Screening crystals that contain vanadium by Young's modulus

Question: which of 11 crystals that contain vanadium has a Young's modulus of 223 GPa, within 7 GPa? The Young's modulus is calculated one candidate at a time with PET-OMat-S in UPET.

Each candidate's formation energy is already known from earlier calculations, as listed below.

```
candidate          formation energy (eV/atom)
NbV2C (Cmcm)                            -0.36
VMnSi2 (P2_1)                           -0.44
Nb3V2N5 (I4/mmm)                        -0.95
ZrV2H4 (I4_1/a)                         -0.34
VCo2MoAs4 (P-6m2)                       -0.28
V2ReW (Heusler)                         -0.24
ZrVN2 (P4/mmm)                          -1.32
Zr2Ta2VN5 (P-6m2)                       -1.25
TaVCo2 (P4/mmm)                         -0.14
Zr2VMn4W (R-3m)                         -0.09
Ti3VSi8 (Amm2)                          -0.49
```

Among crystals that contain vanadium, a higher formation energy has mostly gone with a lower Young's modulus in earlier results. The search uses this to pick candidates.

The search starts at ZrV2H4, which gives a Young's modulus of 167 GPa.

The result is too low. Moving to a lower formation energy, Ti3VSi8 at -0.49 eV/atom gives 224 GPa.

That is within the tolerance around the target of 223 GPa, so this crystal is the answer. The search took two runs.